## Matching a mean nearest-neighbour distance within crystals that contain mercury

Target: a mean nearest-neighbour distance of 2.5218 Å ± 0.0300 Å, among 15 crystals that contain mercury. Each mean nearest-neighbour distance is calculated individually with PET-OMAD-S in UPET 0.3.1. For all candidates, the mean atomic mass is known in advance:

| candidate | mean atomic mass (u) |
|---|---|
| MgHg2Te3 (I-4m2) | 134.7 |
| CdHg3TeS3 (P3m1) | 117.2 |
| MgHgSe2 (P6_3mc) | 95.7 |
| GaAgHg2S4 (Pmn2_1) | 88.4 |
| Ga2HgS4 (Ama2) | 66.9 |
| CdHgS2 (Cm) | 94.3 |
| K2HgSnTe4 (I-42m) | 113.5 |
| CdHg4Te4Se (R3m) | 150.4 |
| Hg6Sn2TeSe7 (Pm) | 132.6 |
| ZnHg3Se2S2 (Pmm2) | 111.2 |
| HgTe (NiAs type) | 164.1 |
| Zn6CdHgS8 (P3m1) | 60.1 |
| HgO (rock salt) | 108.3 |
| Zn2CdHgS4 (P3m1) | 71.5 |
| Mg3Hg4Se5S2 (R3m) | 95.3 |

In earlier results for crystals that contain mercury, the mean nearest-neighbour distance is mostly larger where the mean atomic mass is higher. The search relies on this within these crystals.

The search begins with Ga2HgS4, whose mean nearest-neighbour distance is 2.3063 Å. The value falls short. Mg3Hg4Se5S2, with a higher mean atomic mass of 95.3 u, is tried next and gives 2.5628 Å. A straight line through the two latest results suggests a mean atomic mass of about 90.8 u. The next run is for GaAgHg2S4, at 88.4 u, and gives 2.3761 Å. A linear estimate from the last two results points to a mean atomic mass near 93.8 u. The closest remaining candidate is CdHgS2, at 94.3 u, with a result of 2.5291 Å. It is the crystal that was looked for, found after four runs.